Selecting from crystals of space group C2/m by formation energy

We search 8 crystals of space group C2/m for a formation energy of -1.05 eV/atom. The tolerance is 0.08 eV/atom. Candidates are calculated one after the other with PBEsol in the unnamed code.

The known mean atomic masses of the candidates are as follows.

\begin{tabular}{lr}
\hline
candidate & mean atomic mass (u) \\
\hline
MnCoSb6 & 105.55 \\
Nb4Ag2O11 & 44.90 \\
LiCu7O4 & 42.98 \\
ScGa4In3O12 & 43.01 \\
VW2Si6 & 65.24 \\
LiNb2AgTe6 & 106.62 \\
Fe2Co4Ni & 58.02 \\
Ba2Sn3O8 & 58.37 \\
\hline
\end{tabular}

In earlier results for crystals of space group C2/m, a higher formation energy mostly comes with a higher mean atomic mass. Candidates are chosen with this in mind.

The search begins with Nb4Ag2O11, which gives -2.19 eV/atom. Below the target, the search moves to a higher mean atomic mass and takes VW2Si6 (65.24 u). This gives -0.49 eV/atom. The last two results suggest, by a linear estimate, a mean atomic mass of about 58.54 u. Ba2Sn3O8 is closest among those left, at 58.37 u. It yields -2.15 eV/atom. The search ended without a match. The results so far and the search rule place the wanted mean atomic mass between 58.37 u and 65.24 u. No untried candidate falls in that range. The closest result was that of VW2Si6, at -0.49 eV/atom.